The biaxial strain in the (001) plane that brings LaPb3 (Cu3Au type) to a chosen density

The density of LaPb3 (Cu3Au type) should come to 10.48 g/cm³, within 0.01 g/cm³. The question is which biaxial strain in the (001) plane achieves this, and r2SCAN calculations in the unnamed code settle it. The calculations could be run only at -2, -1, 0, +1 and +2 %.

At 0 %, the first calculation yields 10.42 g/cm³. The value stands too low at this point. Because stretching a crystal usually lowers its density, the right move is clear. The search goes to -2 %. There it finds 10.55 g/cm³.

Following a straight line through the last two points leads to about -0.9 %. The nearest setting on offer is -1 %, and it yields 10.47 g/cm³. That is within the tolerance, so the search ends here.